Using PBE in SIESTA, we calculated the effective electron mass for one candidate at a time in order to find which of 12 crystals of space group R3m reaches 0.148 mₑ within 0.010 mₑ.

The minimum direct gap of each candidate, as obtained in earlier calculations, appears in the table below.

| candidate | minimum direct gap (eV) |
|---|---|
| Sc3AlInN5 | 1.67 |
| Al5Sb2As2P | 0.55 |
| NaAuBrCl | 0.58 |
| Sc3AlGaN5 | 1.56 |
| KLiTa2O6 | 2.58 |
| Zn4CdSe4S | 0.85 |
| Si7GeC8 | 2.46 |
| Si6SnC7 | 2.43 |
| InBN2 | 0.81 |
| AlInCdO4 | 1.03 |
| Al4SbAs3 | 0.72 |
| MgZn4S5 | 2.31 |

For crystals of space group R3m, previous calculations indicate that those with a larger minimum direct gap mostly also have a larger effective electron mass, and the next candidate was chosen on this basis.

The first candidate, AlInCdO4, gave an effective electron mass of 0.198 mₑ. Since the value was too high, InBN2 was calculated next, its minimum direct gap of 0.81 eV being smaller. The result was 0.150 mₑ. As the value lies within the tolerance, this is the crystal sought, found after two runs.